There are 11 crystals of four elements to choose from. We want one whose net spin moment per atom is 0.719 μB, within 0.020 μB, and we calculate one candidate at a time with revPBE in SIESTA.

Before we begin, it helps to see what is known. Earlier calculations give the following densities of states near the Fermi level for the candidates.

| candidate | DOS within 0.2 eV of the Fermi level (states/eV per atom) |
|---|---|
| Sr2MnCoO5 (P4/mmm) | 0.656 |
| TiCrCN (R3m) | 0.547 |
| Ba2NbRuO6 (Fm-3m) | 0.349 |
| CaLa2CrO6 (R-3) | 0.595 |
| La2CuSnO6 (R-3) | 0.528 |
| SrRu2PbO6 (Imm2) | 0.487 |
| Mn4FeNiB4 (C2/m) | 0.654 |
| CrWSiN (Pmm2) | 0.511 |
| Ba2CaOsO6 (Fm-3m) | 0.480 |
| CoNi3PdPt3 (P-4m2) | 1.217 |
| BaSrRu2O6 (Imm2) | 0.403 |

Among crystals of four elements, a higher density of states near the Fermi level has mostly gone with a larger net spin moment per atom in earlier results. This helps us decide which candidate to try.

We begin with CaLa2CrO6. Its net spin moment per atom comes out as 0.200 μB. We are below the target, so the next crystal should have a higher density of states near the Fermi level. Sr2MnCoO5 fits, with 0.656 states/eV per atom, and gives 0.674 μB. Too low. To bring the value up, we move to a higher density of states near the Fermi level. The next candidate is CoNi3PdPt3 with 1.217 states/eV per atom, and it gives 0.713 μB. That is close enough to 0.719 μB, and the search ends with this crystal.